### Locating the strain along [0001] under uniaxial stress at which Ga2SbAs (R3m) attains a prescribed volume per atom

This section follows a search for the strain along [0001] under uniaxial stress that gives Ga2SbAs (R3m) a volume per atom of 25.77 Å³, within 0.01 Å³, the volume per atom being calculated with PET-MAD-S 1.6 in UPET 0.3.1. Only the settings -1.5, -1, -0.5 and 0 % are open to calculation, which means that the value in question has to be located within this fixed set.

The first run, at −1 %, gives 25.69 Å³.
It is known that stretching a crystal usually gives it more volume. With the current value too low, this fixes the side on which the search must continue, and the run with 0 % returned 25.84 Å³.
Taking the last two results as lying on a straight line gives an estimate of about −0.47 % for the target. The closest setting available is −0.5 %, where the calculation gives 25.77 Å³.
At −0.5 % the value of 25.77 Å³ is close enough to 25.77 Å³, and the search is complete after three runs.